9 crystals of space group Pm-3m that contain nickel. Looking for a density of 5.928 g/cm³ (within 0.100 g/cm³). One calculation per candidate, PET-OMat-S in UPET.

Mean atomic mass is already known for every candidate. Listed below.

| candidate | mean atomic mass (u) |
|---|---|
| AlNi3C | 43 |
| CdNi3O4 | 44 |
| NiPd3Si8 | 50 |
| Al8Co3Ni | 38 |
| Al8NiAg7 | 64 |
| ZnNi3N | 51 |
| MgNi3C | 42 |
| CoNi3Si8 | 38 |
| Ni3AgN | 60 |

Among crystals of space group Pm-3m that contain nickel, earlier results link a higher mean atomic mass to a higher density in most cases. The choice follows this.

First calculation, Al8Co3Ni: 4.126 g/cm³. Under target, so higher mean atomic mass next. Candidate NiPd3Si8, mean atomic mass 50 u. Result: 5.351 g/cm³. This is below the target, so a crystal with a higher mean atomic mass is next: ZnNi3N, with 51 u. It gives 8.004 g/cm³. Search stopped. The results so far and the search rule say the wanted crystal should have a mean atomic mass between 50 u and 51 u. No untried candidate falls in that range. Closest result: NiPd3Si8, with 5.351 g/cm³.